Screening crystals that contain silver for a crystal with a given band gap

Among 11 crystals that contain silver, we look for a band gap of 2.4 eV, within 0.1 eV, by computing one candidate at a time with HSE06 in the unnamed code.

For each candidate, the mean nearest-neighbour distance is known from earlier calculations, as the following table shows.

| candidate | structure | mean nearest-neighbour distance (Å) |
|---|---|---|
| Ag2Au | Cmcm | 2.896 |
| NbAgN2 | R-3m | 2.090 |
| AlAg | CsCl type | 2.795 |
| AgPd2Sn | Heusler | 2.790 |
| CuAg2Sn3 | R-3c | 2.743 |
| Ca2GaAgTe4 | I-42m | 2.777 |
| AgAuPdSn2 | P3m1 | 2.750 |
| MgAg2GeSe2S2 | Fmm2 | 2.382 |
| AgAsSeS | R3m | 2.656 |
| Ag2SeO4 | Fddd | 1.850 |
| Cu2AgC3S3N3 | Cm | 1.500 |

The choice of candidates follows a trend seen in earlier results for crystals that contain silver. In these, a larger mean nearest-neighbour distance usually comes with a smaller band gap.

The search begins with CuAg2Sn3, which yields 0.0 eV. Since the result is too low, the next candidate has a smaller mean nearest-neighbour distance. Ag2SeO4 (1.850 Å) gives 2.4 eV. This crystal is therefore the one we look for, and the search ends.